### Locating a wanted Young's modulus among crystals that contain calcium

One candidate at a time, PBEsol calculations in the unnamed code give the Young's modulus of 13 crystals that contain calcium, with the aim of reaching 71 GPa within 4 GPa. For each candidate, the formation energy is already known from earlier calculations and is given below.

\begin{tabular}{lrr}
\hline
candidate & structure & formation energy (eV/atom) \\
\hline
CaAu2Sn2 & C2/m & -0.519 \\
CaGe3Se2S2 & P4/mmm & -0.683 \\
BaCaHf2O6 & P4/mmm & -3.335 \\
Ca3La3Pb2 & R-3m & -0.380 \\
CaIn2Te4 & I-4 & -0.573 \\
CaPb3Se2S2 & P4/mmm & -0.927 \\
CaMgO4 & P2\_1/c & -1.860 \\
CaB3C3 & R3m & 0.037 \\
Ca2AuBrO2 & R-3m & -2.114 \\
CaTi2PbO6 & Pmm2 & -2.797 \\
SrCaH4 & Pmn2\_1 & -0.599 \\
Ca3GeSe4 & Pmmm & -1.564 \\
Ca2Cr2O5 & P4/mmm & -2.331 \\
\hline
\end{tabular}

Since earlier results for crystals that contain calcium show that those with a higher formation energy mostly have a lower Young's modulus, the formation energy of each candidate offered a guide to where its Young's modulus would lie.

The first candidate is Ca2Cr2O5, and its Young's modulus comes out as 146 GPa. The result lies above the target. The next candidate therefore has a higher formation energy: CaPb3Se2S2, at -0.927 eV/atom, which gives 78 GPa. According to a straight line through the last two results, a formation energy of about -0.782 eV/atom should meet the target. The closest of the remaining crystals is CaGe3Se2S2, with -0.683 eV/atom, which gives 102 GPa. With CaGe3Se2S2, the result moved in the wrong direction, so the formation energy does not fully determine the outcome. The search continues from here. With the value too high, a candidate with a higher formation energy follows. CaB3C3, whose formation energy is 0.037 eV/atom, gives 75 GPa. This matches the target of 71 GPa, so the search stops with this crystal.